## The volume per atom of La5YO9 (P3m1) and the biaxial strain in the (0001) plane needed to hit the target

The question was what biaxial strain in the (0001) plane brings the volume per atom of La5YO9 (P3m1) to 15.82 Å³, give or take 0.03 Å³. I searched for the answer with PBE in VASP 6.6.1. Any run I do has to be at one of -2.4, -1.2, 0, +1.2 and +2.4 %, as no other settings are possible.

I started at +1.2 % and got 16.29 Å³. The value so far was too high. Since stretching a crystal usually gives it more volume, I knew which side to go to, and the next run at −1.2 % gave 15.98 Å³. The last two runs, joined by a straight line, point to about −2.4 %. I went with −2.4 %, the closest I could do, which gave 15.81 Å³. This is close enough to 15.82 Å³, and the search ended with that run.